The question addressed is which of 11 crystals that contain zirconium has a volume per atom of 14.8 Å³, within 0.2 Å³. The volume per atom is calculated one candidate at a time with MACE-MPA-0 in MACE. The table below lists the known mean atomic mass of each candidate.

```
candidate,mean atomic mass (u)
BaSrZrSnO6 (I4/mmm),53.09
Zr2GeSnO8 (Amm2),41.81
ZrNiSi2Ge2 (F222),58.56
Zr2CN (P4/nmm),52.12
LaNdZr2O7 (Imma),52.51
ZrTi5O6 (P-62m),35.55
KZr2BiO6 (Pmm2),52.65
Zr2SiC (Pmc2_1),55.64
ZrTiN2 (C2/m),41.78
ZrHf2NbO8 (Cmmm),55.76
ZrPbBi2O6 (R32),81.24
```

The selection is guided by a trend seen in earlier results for crystals that contain zirconium: where the mean atomic mass is higher, the volume per atom is mostly larger as well.

A first calculation was made for LaNdZr2O7, giving 14.5 Å³. To bring the result up, a candidate with a higher mean atomic mass is needed. The next calculation is for BaSrZrSnO6, with a mean atomic mass of 53.09 u, and gives 14.7 Å³. The target of 14.8 Å³ is met by this crystal, so the search is ended here.